Among 9 crystals of the Cu3Au type that contain lead, we look for a Young's modulus of 19.85 GPa within 1.00 GPa, calculating one candidate after another with PBEsol in VASP. Known values of the formation energy, from earlier calculations, are as follows:

```json
[
  {"candidate": "Zn3Pb", "formation energy (eV/atom)": 0.2327},
  {"candidate": "SrPb3", "formation energy (eV/atom)": -0.3908},
  {"candidate": "AlPb3", "formation energy (eV/atom)": 0.1624},
  {"candidate": "Cd3Pb", "formation energy (eV/atom)": 0.0636},
  {"candidate": "CaPb3", "formation energy (eV/atom)": -0.3611},
  {"candidate": "AgPb3", "formation energy (eV/atom)": 0.0918},
  {"candidate": "MgPb3", "formation energy (eV/atom)": -0.0325},
  {"candidate": "ThPb3", "formation energy (eV/atom)": -0.2834},
  {"candidate": "Pd3Pb", "formation energy (eV/atom)": -0.2994}
]
```

Candidates are chosen using a trend seen in earlier results for crystals of the Cu3Au type that contain lead. Those with a higher formation energy mostly show a lower Young's modulus.

First, AlPb3: the result is 25.53 GPa.

To bring the value down, the next candidate has a higher formation energy. This is Zn3Pb at 0.2327 eV/atom, giving 19.43 GPa.

With this, the crystal that was looked for is found.